### Biaxial strain in the (0001) plane required for a given density of La2Te2S (R-3m)

At which biaxial strain in the (0001) plane does the density of La2Te2S (R-3m) come to 5.431 g/cm³, within 0.020 g/cm³? Calculations with r2SCAN+D4, performed in VASP 6.6.1, are used to answer this. Only the following settings can be evaluated: -3, -1.5, 0, +1.5 and +3 %.

The starting point is 0 %. The result there is 5.230 g/cm³. At this stage the result is too low. It is known that stretching a crystal usually lowers its density. The search therefore moves to -3 %, where the value is 5.432 g/cm³. The result is close enough to the target, and the search stops after two runs. For reference, interpolation between the runs gives about -2.99 % as the setting for exactly 5.431 g/cm³.